This part looks for a crystal among 10 films with (100) faces whose work function is 4.737 eV, with a tolerance of 0.070 eV. Candidates are calculated one after the other with PBEsol, using GPAW. The mean nearest-neighbour distance of each candidate is already known from earlier calculations and is listed in the table below.

| candidate | crystal structure | film | mean nearest-neighbour distance (Å) |
|---|---|---|---|
| TiNbSi2Ge2(100) | C2 | 4.3 Å | 2.54 |
| KGa2In2(100) | I4/mmm | 11.5 Å | 2.85 |
| LaAl2Pd2(100) | P4/nmm | 8.8 Å | 2.60 |
| AlInBAs3(100) | Imm2 | 9.6 Å | 2.31 |
| VO2(100) | P4_2/mnm | 6.8 Å | 1.83 |
| TaVP2(100) | Imm2 | 8.0 Å | 2.37 |
| HfNiGe2(100) | Pmn2_1 | 5.8 Å | 2.51 |
| TiNiSiGe(100) | Pmn2_1 | 3.8 Å | 2.38 |
| TiNbGe2(100) | Cmmm | 3.6 Å | 2.59 |
| TaNbSe8(100) | P422 | 17.6 Å | 2.57 |

Earlier results for films with (100) faces show that those with a larger mean nearest-neighbour distance mostly have a lower value of the work function. This was used to guide the choice of candidates.

The first calculation is for TiNbGe2(100) and gives 3.695 eV. The result lies below the target, so AlInBAs3(100) is tried next, as its mean nearest-neighbour distance is smaller (2.31 Å). It gives 4.688 eV. Since this lies within the tolerance, this crystal is the one being searched for.